**Picking a candidate from crystals of three elements with a given minimum direct gap**

We have 12 crystals of three elements and want the one whose minimum direct gap is 2.8 eV, give or take 0.1 eV. Each candidate is calculated separately with r2SCAN in the unnamed plane-wave code. Before these calculations, the structures had been relaxed with a different method, PBEsol.

The mean atomic mass is already known for every candidate, as listed below.

```
candidate        mean atomic mass (u)
Mg5Zn3Se8 (R3m)                    59
MgZnSe2 (P-4m2)                    62
Al5In3As8 (Cm)                     67
GaBiO3 (C2/m)                      65
WSnO5 (I4mm)                       55
SiGe3O8 (C2/m)                     31
ZnGeO3 (R-3)                       37
In4Te3O3 (Cm)                      89
GaAlAs2 (R3m)                      62
Ti3SiO8 (C2)                       25
Ga4Te3Se3 (Pm)                     90
YNbO4 (P2_1)                       41
```

Looking at earlier results for crystals of three elements, the ones with a higher mean atomic mass mostly show a smaller minimum direct gap, so the mean atomic mass serves as a guide in the choice.

Starting with ZnGeO3, the result is 3.3 eV.

To bring the value down, the next candidate needs a higher mean atomic mass. That is YNbO4, with 41 u, which gives 3.3 eV.

The result is above the target, so I moved to a crystal with a higher mean atomic mass, namely WSnO5 (55 u). That gives 2.8 eV.

So this crystal is the one, found after three runs.